The goal is a density of 3.100 g/cm³ for CaMg2N2 (P-3m1), within 0.005 g/cm³. We vary the biaxial strain in the (0001) plane and calculate with PET-OMat-S+D3(BJ) in UPET. Calculations are available only at -2.4, -1.6, -0.8 and 0 %.

The first run, at 0 %, gives 3.000 g/cm³. Because stretching a crystal usually lowers its density, a result that is too low points to -0.8 %. That setting gives 3.032 g/cm³. A linear estimate from the last two runs gives about -2.50 %. We run at -2.4 %, the closest setting, and obtain 3.100 g/cm³. This is within the tolerance of the target, so the search stops.